The aim here is to find the pressure at which the mean nearest-neighbour distance of Al4GaP5 (Imm2) reaches 2.3599 Å, within 0.0007 Å. Calculations with PBEsol in VASP provide the answer. Runs are available at 0, 0.5, 1 and 1.5 GPa and at no other settings.

At 0 GPa, the opening run comes out at 2.3648 Å.

So far the result is too high. Physics offers a guide here: pressure usually brings the atoms closer together. Following that hint, the next run uses 0.5 GPa and yields 2.3603 Å. That falls inside the tolerance, which brings the search to a close.